Candidates among crystals that contain cadmium with a prescribed effective electron mass

Among 13 crystals that contain cadmium, a crystal with an effective electron mass of 0.20 mₑ, within 0.01 mₑ, is sought. Calculations with PBEsol in VASP 6.6.1 are carried out for one candidate after another. Listed below, for each candidate, is the band gap as obtained in earlier calculations.

| candidate | structure | band gap (eV) |
|---|---|---|
| Cd3TeSeS | Cc | 0.4 |
| Cd5Se2S3 | I-4m2 | 0.7 |
| Zn2CdHgTe4 | I-4 | 0.5 |
| Cd6TeSe3S2 | Cm | 0.6 |
| Be3Cd4Te6Se | Cm | 1.2 |
| MgZn4CdS6 | C2 | 2.0 |
| CdCN2 | R-3m | 2.3 |
| Mg2Zn3CdO6 | Pmmm | 0.9 |
| MgZnCdTe3 | P6_3mc | 1.0 |
| CdZnS2 | P-4m2 | 1.4 |
| Mg6Cd2SeS7 | Cm | 2.2 |
| Mg4CdS5 | P3m1 | 2.1 |
| Mg3Cd3SeS5 | Pmm2 | 0.6 |

A trend known from earlier results for crystals that contain cadmium was used: a larger band gap mostly goes with a larger effective electron mass.

First, CdCN2 is calculated, giving an effective electron mass of 0.69 mₑ. With the result too high, Cd3TeSeS is taken next, as its band gap of 0.4 eV is smaller. It gives 0.06 mₑ. A straight line through the last two results puts the target at a band gap of about 0.8 eV. Of the remaining candidates, Mg2Zn3CdO6 comes closest (0.9 eV), and it gives 0.20 mₑ. The target 0.20 mₑ is thereby met, so this crystal was taken as the one looked for.